Let's find which thickness of a film with (001) faces brings the minimum direct gap of YbS (rock salt) to 2.28 eV, within 0.02 eV. The calculations use SCAN in VASP 6.6.1. One thing to keep in mind: the structures were relaxed beforehand with a different method, r2SCAN. We can only run the calculation at a fixed set of settings, namely 8.5, 11.3, 14.1 and 17 Å.

Starting at 8.5 Å, the result is 2.52 eV. So the opening run was at the edge of the range, and it gave too high a value. There is no room to go further out, which means every remaining candidate is on one side. We take 11.3 Å next and get 2.37 eV. That went the right way without reaching the target. Going further, to 14.1 Å, gives 2.28 eV. That is within the tolerance, so the search ends here, after three runs.

The runs from the steps above are collected in the table below, in order.

| thickness (Å) | minimum direct gap (eV) |
|---|---|
| 8.5 | 2.52 |
| 11.3 | 2.37 |
| 14.1 | 2.28 |